Finding a crystal with a chosen ionisation energy among films that contain zinc

r2SCAN calculations in VASP 6.6.1, one candidate at a time, are used to find which of 12 films that contain zinc has an ionisation energy of 7.568 eV to within 0.070 eV. Each candidate's mean nearest-neighbour distance is already known from earlier calculations, as listed below.

| candidate | crystal structure | film | mean nearest-neighbour distance (Å) |
|---|---|---|---|
| ZnSnO3(0001) | R-3 | 9.4 Å | 1.9775 |
| ZnInAgTe3(010) | Cm | 4.5 Å | 2.6350 |
| ZnHgSeS(11-20) | P3m1 | 4.1 Å | 2.3378 |
| ZnCuTeS(11-20) | R3m | 7.6 Å | 2.3060 |
| KZnP(11-20) | P6_3/mmc | 6.1 Å | 2.5561 |
| La2ZnNiO6(11-20) | R-3 | 11.0 Å | 1.9798 |
| ZnGa2S4(101) | I-42m | 14.0 Å | 2.2465 |
| Ta2ZnO6(001) | P4_2/mnm | 18.3 Å | 1.9322 |
| ZnHgTeS(11-20) | P3m1 | 8.6 Å | 2.4165 |
| ZnPbS2(11-20) | R3m | 7.8 Å | 2.3995 |
| ZnHgTeSe(11-20) | P3m1 | 10.8 Å | 2.5243 |
| ZnTe(10-10) | P6_3mc | 11.1 Å | 2.5830 |

For films that contain zinc, earlier results link mean nearest-neighbour distance and ionisation energy: where the mean nearest-neighbour distance is larger, the ionisation energy is mostly lower. This sets the order of the search.

The first candidate is ZnCuTeS(11-20). Its ionisation energy comes out as 5.415 eV. Too low. Ta2ZnO6(001), whose mean nearest-neighbour distance is 1.9322 Å, is smaller in mean nearest-neighbour distance and gives 7.521 eV. That is within the tolerance around the target of 7.568 eV, so this crystal is the answer. The search took two runs.